The question is which of 13 films with (110) faces that contain iridium has a work function of 4.02 eV, within 0.03 eV. The work function is calculated with PBEsol in the unnamed plane-wave code, one candidate at a time.

The following table gives, for each candidate, the mean nearest-neighbour distance obtained in earlier calculations.

| candidate | crystal structure | film | mean nearest-neighbour distance (Å) |
|---|---|---|---|
| Ga3Co2Ir(110) | P4/mmm | 6.2 Å | 2.46 |
| IrRuSi2(110) | – | 15 Å, Ru at the surface | 2.46 |
| IrSnSe(110) | P2_1/c | 8.6 Å | 2.47 |
| Sc2PtIr(110) | P4/mmm | 6.8 Å | 2.71 |
| IrRuSiGe(110) | P4mm | 4.1 Å | 2.52 |
| AlCoNiIr(110) | – | 8 Å, Ni at the surface | 2.44 |
| TiAlCoIr(110) | – | 8 Å, Ti at the surface | 2.49 |
| TiNbIrRu(110) | – | 9 Å, Ir at the surface | 2.61 |
| Al2CoIr(110) | – | 8 Å, Al at the surface | 2.48 |
| ZnAlIr4B4(110) | C2/m | 8.5 Å | 2.16 |
| Mn2IrGe(110) | F-43m | 4.1 Å | 2.54 |
| Pd2Ir7Ru5Si14(110) | – | 15 Å, Pd at the surface | 2.48 |
| IrO2(110) | I4_1/amd | 8.2 Å | 1.92 |

Earlier results for films with (110) faces that contain iridium point to a tendency for the work function to be smaller when the mean nearest-neighbour distance is larger, and the search makes use of this.

First to be calculated is TiNbIrRu(110), which comes out at 4.40 eV.

As the result is too high, the search moves to a larger mean nearest-neighbour distance and takes Sc2PtIr(110) (2.71 Å), which comes out at 4.03 eV.

The target of 4.02 eV is met by Sc2PtIr(110), at 4.03 eV, after two runs in total.